There are 9 candidates, all crystals that contain bromine. The goal is an effective electron mass of 0.249 mₑ, with a tolerance of 0.010 mₑ. Calculations use MS2 in VASP, one crystal at a time. Structure relaxation used a different method: r2SCAN.

The table lists the band gap for each candidate. The values come from earlier calculations.

```json
[
  {"candidate": "Cs3YBr6 (Fm-3m)", "band gap (eV)": 4.796},
  {"candidate": "Cs2Ba2Br3Cl3 (Pmm2)", "band gap (eV)": 4.841},
  {"candidate": "Cs3LaBr6 (Fm-3m)", "band gap (eV)": 4.739},
  {"candidate": "Cs3LuBr6 (Fm-3m)", "band gap (eV)": 4.788},
  {"candidate": "CsSnIBr2 (P4/mmm)", "band gap (eV)": 0.328},
  {"candidate": "CsSnBr2Cl (P4/mmm)", "band gap (eV)": 0.574},
  {"candidate": "Cs2Cd2Br3Cl3 (Pmm2)", "band gap (eV)": 1.556},
  {"candidate": "Cs2Sn2Br3Cl3 (Pmm2)", "band gap (eV)": 0.984},
  {"candidate": "Cs2Ca2Br3Cl3 (Pmm2)", "band gap (eV)": 5.442}
]
```

Earlier results for crystals that contain bromine show a trend. Those with a larger band gap mostly have a larger effective electron mass. This guides the choice. The search starts with Cs2Ba2Br3Cl3. The result is 0.467 mₑ. That is too high. The next candidate has a smaller band gap: Cs2Sn2Br3Cl3, at 0.984 eV. It gives 0.245 mₑ. This crystal fits the requirement. No further candidates are needed.